To find the share of Os replaced by Co at which Os (hcp) has a volume per atom of 10.966 Å³ within 0.070 Å³, runs at several settings are calculated with PET-OMat-S in UPET. Calculations are available only at 0, 16.7, 66.7, 83.3 and 100 %.

Starting at 66.7 %, the result is 11.738 Å³. That is too high. To find out which way the value moves, a second run is made at 0 %, and it gives 14.360 Å³. A linear estimate from the two latest runs gives about 86 %. Running at 83.3 %, the closest available setting, yields 11.153 Å³. The last step went the right way but not far enough, so the next run is at 100 %, further on. It gives 10.792 Å³. Neither 83.3 % nor 100 % gives a result within the tolerance, even though they are neighbours and the target of 10.966 Å³ lies between their results. The closer one is 100 %, at 10.792 Å³. A straight-line estimate puts the target at about 92 %.